## TiVSi3Ge (C2): the strain along [001] under uniaxial stress required for a given mean nearest-neighbour distance

For TiVSi3Ge (C2), the strain along [001] under uniaxial stress was sought at which the mean nearest-neighbour distance equals 2.5153 Å, within 0.0020 Å. The answer was obtained from PBE calculations in Quantum ESPRESSO 7.5. The settings at which runs are possible are limited to -1.6, -0.8, 0, +0.8 and +1.6 %.

The first run, at 0 %, gave 2.5271 Å.

The run so far gave a value that is too high, and stretching a crystal usually moves its atoms apart. This points towards -0.8 %, which was run next and gave 2.5164 Å.

The target of 2.5153 Å is met within the tolerance, so no further runs were needed.